Search over biaxial strain in the (111) plane for a target maximum zone-centre phonon frequency without LO shift of Si (diamond)

The question addressed is at which biaxial strain in the (111) plane the maximum zone-centre phonon frequency without LO shift of Si (diamond) reaches 587 cm⁻¹, within 1 cm⁻¹. This is answered by Stillinger-Weber calculations in LAMMPS. Only the settings 0, +0.5, +1 and +1.5 % are available for the runs.

A first run was made at +0.5 %, giving 592 cm⁻¹.

The result is too high. Since one run does not show which way to go, a second run was made at 0 %, giving 595 cm⁻¹.

A straight line through the last two runs reaches the target at about +1.33 %. The nearest available setting, +1.5 %, was run next and gave 586 cm⁻¹.

As the target is reached within the tolerance, the search is stopped. Three runs were made in all.